In this example, the strain along [0001] under uniaxial stress is sought at which the volume per atom of Mn3FeSi4 (R3) reaches 11.496 Å³, within 0.009 Å³. The question is answered by calculations with PBE in VASP. Runs are restricted to a fixed set of settings, namely -1, 0, +1 and +2 %.

A value of 11.370 Å³ is found in the first run, which is made at 0 %.

So far the result is too low. It is known that stretching a crystal usually gives it more volume. Accordingly, +2 % is tried next, and 11.496 Å³ is obtained.

This is within the tolerance, so the search is complete.